The question addressed here is which uniaxial strain along z brings the band gap of HfS2 (CdI2 type) to 1.00 eV, to within 0.01 eV, and it is answered by a series of PBE+D3(BJ) calculations with the unnamed code. Runs are available at -1, 0, +1.5, +2.5 and +3 % and at no other setting.

The search opens with a run at 0 %, which gives 0.85 eV.

Since the value is too low and a single point cannot indicate which way to proceed, a second run at +2.5 % follows. It gives 0.98 eV.

The linear estimate from the last two runs places the target at roughly +2.88 %, so the next run is made at +3 %, the nearest setting available. It gives 1.00 eV.

The result therefore agrees with the target of 1.00 eV within the tolerance, and no further runs are needed.